We look for the share of Si replaced by Ge at which Pt2Si (I4/mmm) has a density of 14.643 g/cm³, within 0.020 g/cm³. The runs use PBE in the unnamed plane-wave code. Admissible settings: 0, 25, 50, 75 and 100 %. No intermediate values can be computed.

Starting at 75 % gives 14.920 g/cm³.

This is too high. One run does not show which way to go, so a second run is made at 50 %. It gives 14.836 g/cm³.

Not yet far enough. Continuing to 25 % yields 14.736 g/cm³.

A line through the last two points meets the target at about 2 %. The run at 0 %, the nearest setting, yields 14.643 g/cm³.

This meets the target 14.643 g/cm³ within the tolerance. The search ends, having taken four runs.